# Search among crystals of space group P-3m1 for a specified value of the phonon-limited electron mobility at 300 K

Among 12 crystals of space group P-3m1, the one with a phonon-limited electron mobility at 300 K of 330.6 cm²/(V s), within 7.0 cm²/(V s), is sought. The phonon-limited electron mobility at 300 K is calculated for one candidate at a time with r2SCAN in VASP. For the mobility, the bands were fitted to HSE06 in VASP, and the electron–phonon couplings come from a GGA in Quantum ESPRESSO.

Values of effective electron mass from earlier calculations are given below for all candidates.

| candidate | electron mass (mₑ) |
|---|---|
| SrCa2Te3 | 0.361 |
| Ca3SeS2 | 0.415 |
| SrAg2S2 | 0.193 |
| SrCa2S3 | 0.420 |
| SrCa2As2 | 0.710 |
| Sr2CaSe3 | 0.394 |
| SrCa2Se3 | 0.396 |
| Ti2CN4 | 1.094 |
| SrMg2Sb2 | 0.313 |
| SrAg2Se2 | 0.133 |
| Sr3SeS2 | 0.409 |
| SrCa2N2 | 0.278 |

The choice of the next candidate was guided by earlier results for crystals of space group P-3m1, according to which the phonon-limited electron mobility at 300 K mostly falls as the effective electron mass rises.

The first candidate is Sr2CaSe3, for which a phonon-limited electron mobility at 300 K of 54.9 cm²/(V s) is obtained. This result is too low, so a crystal with a smaller effective electron mass is taken next: SrAg2Se2, with an effective electron mass of 0.133 mₑ. It gives 326.6 cm²/(V s). As this value lies within the tolerance of the target, the search among the crystals was concluded with this candidate.